At which thickness of a film with (010) faces does the minimum direct gap of Cd3TeSeS (Imm2) reach 2.032 eV, within 0.050 eV? Calculations with GLLB-SC in GPAW 26.7.0 answer this. These calculations start from structures relaxed beforehand with PBE. The available settings are 4.4, 6.6, 8.9 and 11.1 Å. No others can be used.

The first run, at 4.4 Å, gives 2.920 eV. The search started from an extreme setting. That run gave a value that was too high. All remaining settings therefore lie on one side. The next choice was 8.9 Å, which gave 2.160 eV. The value moved the right way but has not reached the target. We continue to 11.1 Å. It yields 2.016 eV. This matches the target within the tolerance, so the search ends after three runs.